Tuning the formation energy of AlGa2InSb4 (Cm) by share of Sb replaced by As

This search looks for the share of Sb replaced by As at which AlGa2InSb4 (Cm) has a formation energy of -0.3482 eV/atom, within 0.0100 eV/atom. Each run uses r2SCAN in GPAW 26.7.0. Runs are available only at 0, 25, 50, 75 and 100 %.

The search starts at 25 %. The result is -0.2734 eV/atom.

This is too high. One run does not show which way to go, so a second run is made at 0 %. It gives -0.2457 eV/atom.

The last two runs, joined by a straight line, point to about 93 %. The next run is at 100 %, the nearest setting. It gives -0.4729 eV/atom.

A straight line through the last two runs reaches the target at about 45 %. The nearest available setting is 50 %. It gives -0.3461 eV/atom.

No further runs are needed. The tolerance is met.